Crystals of four elements: search for a crystal with the required longitudinal speed of sound

The objective was a longitudinal speed of sound of 5.46 km/s, within 0.08 km/s, from one of 12 crystals of four elements. Candidates were calculated one after another in the unnamed plane-wave code with PBEsol.

From earlier calculations, the volume per atom was available for every candidate:

\begin{tabular}{lrr}
\hline
candidate & structure & volume per atom (Å³) \\
\hline
Mg6TeSeS4 & P3m1 & 24.715 \\
VMo4Si2Ge & I4/mcm & 14.009 \\
Ti2Pd3WGe3 & Amm2 & 15.107 \\
SiGePb6O2 & P4/mmm & 23.895 \\
V2CoNi2Si4 & P3m1 & 13.213 \\
Al2Ga4As5P & C222 & 22.277 \\
LuSc2AlO6 & P-6m2 & 11.841 \\
Al3GaSb3P & R3m & 26.609 \\
Al4CoNi2Ir & Pmmm & 12.083 \\
ZrHfCN & P3m1 & 12.072 \\
TaAlCoRh & P4mm & 13.379 \\
MgZrTiO5 & Cmc2\_1 & 12.328 \\
\hline
\end{tabular}

Among crystals of four elements, earlier data showed volume per atom and longitudinal speed of sound mostly moving in opposite directions: a larger volume per atom usually meant a lower longitudinal speed of sound. Candidates were picked accordingly.

The first candidate was Mg6TeSeS4, with a longitudinal speed of sound of 5.17 km/s. Too low. The next candidate, SiGePb6O2, had a smaller volume per atom (23.895 Å³) and gave 3.12 km/s. The result for SiGePb6O2 moved away from the target, contrary to the rule of thumb, so the volume per atom was not all that counted. The search continued. Since the value fell short of the target, V2CoNi2Si4 was chosen for its smaller volume per atom of 13.213 Å³. The result was 7.01 km/s. With the result too high, the search moved to a larger volume per atom: Al2Ga4As5P (22.277 Å³), which gave 5.33 km/s. To bring the value up, a smaller volume per atom was needed. Ti2Pd3WGe3, at 15.107 Å³, was calculated and returned 5.41 km/s. This crystal fulfilled the target, 5.46 km/s, and the search ended after five runs.